For HfPbSO2 (P4/mmm), the aim is a minimum direct gap of 1.175 eV, within 0.010 eV. The pressure is varied, and each setting is calculated with PBEsol in CP2K 2026.2. No settings other than 0, 3, 6, 9 and 12 GPa can be run.

The initial run is made at 3 GPa and gives 1.296 eV. This value is too high. One run does not show which way to move, so a second run is made at 0 GPa. It gives 1.347 eV. Drawing a straight line through the two latest points places the target near 10.1 GPa. The run is made at 9 GPa, the nearest available setting, and gives 1.195 eV. Since the last step fell short, the setting is pushed further to 12 GPa. The result is 1.145 eV. The neighbouring settings 9 GPa and 12 GPa bracket the target of 1.175 eV. Neither result lies within the tolerance. The closer of the two is 9 GPa, with 1.195 eV. A straight line between the two results reaches the target at about 10.2 GPa.